Which pressure gives Ga3InSe3S (P3m1) the lattice parameter c we want?

At which pressure does the lattice parameter c of Ga3InSe3S (P3m1) reach 15.065 Å, to within 0.040 Å? Calculations with LDA in CP2K 2026.2 can answer that. Not every setting is open to calculation. Runs can be carried out at 0, 1.5, 3, 4.5 and 6 GPa only.

The first run, at 6 GPa, gives 14.827 Å. It is well established that pressure usually shortens the lattice parameters. Given that the current value is too low, 4.5 GPa is the natural next choice, and it yields 14.968 Å.

By a linear estimate from the last two runs, the target lies near 3.5 GPa. The run at 3 GPa, the nearest setting available, gives 15.149 Å. Neither 3 GPa nor 4.5 GPa lands within the tolerance, although these neighbouring settings give results on either side of 15.065 Å. The nearer one is 3 GPa, with 15.149 Å. Interpolating in a straight line, the target would be reached at about 3.7 GPa.